Search over strain along [100] under uniaxial stress for a set transverse strain in TiAu4 (I4/m)

This brief seeks the strain along [100] under uniaxial stress that brings the transverse strain of TiAu4 (I4/m) to 0.267 % within 0.060 %, using PBEsol in the unnamed plane-wave code. Calculations are restricted to -1.5, -0.75, +0.75 and +1.5 %, with no values in between.

Starting at +0.75 % gives −0.297 %. −0.75 % is chosen next because the value is too low and a crystal that is stretched in one direction usually shrinks across it. It gives 0.307 %. The result is close enough to the target, and no further runs are needed. By interpolation between the runs, the setting for exactly 0.267 % is about −0.651 %.